The aim is to find, among 13 crystals of four elements, one with an estimated Vickers hardness of 10.61 GPa, within 0.30 GPa. Candidates are calculated one by one with PBEsol in VASP.

Below is the formation energy for each candidate, as found in earlier calculations.

```json
[
  {"candidate": "Al3GaSb3P", "structure": "Pm", "formation energy (eV/atom)": -0.1661},
  {"candidate": "Al2Ga4P3N3", "structure": "C222", "formation energy (eV/atom)": -0.5191},
  {"candidate": "Ga2In3As3P2", "structure": "R3m", "formation energy (eV/atom)": -0.2339},
  {"candidate": "AlGa2PN2", "structure": "I-4m2", "formation energy (eV/atom)": -0.6355},
  {"candidate": "AlIn2AsP2", "structure": "Cm", "formation energy (eV/atom)": -0.2882},
  {"candidate": "AlIn2Sb2As", "structure": "I-4m2", "formation energy (eV/atom)": -0.1148},
  {"candidate": "Al2GaB3N6", "structure": "P31m", "formation energy (eV/atom)": -0.9138},
  {"candidate": "Al2GaAs2P", "structure": "P3m1", "formation energy (eV/atom)": -0.4327},
  {"candidate": "Al4SbAsP2", "structure": "P-42m", "formation energy (eV/atom)": -0.3721},
  {"candidate": "Al3GaIn2Sb6", "structure": "P3m1", "formation energy (eV/atom)": -0.0742},
  {"candidate": "Al2GaSb2As", "structure": "I-4m2", "formation energy (eV/atom)": -0.1915},
  {"candidate": "AlGa2SbP2", "structure": "P3m1", "formation energy (eV/atom)": -0.2813},
  {"candidate": "Al2InSb2As", "structure": "Cm", "formation energy (eV/atom)": -0.1650}
]
```

Earlier results for crystals of four elements suggest that a higher formation energy usually comes with a lower estimated Vickers hardness. The search uses this. First: AlIn2AsP2. Result: 5.18 GPa. The last result is too low. A lower formation energy points to Al2Ga4P3N3 (-0.5191 eV/atom), which gives 10.43 GPa. This crystal meets the target of 10.61 GPa, and the search ends after two runs.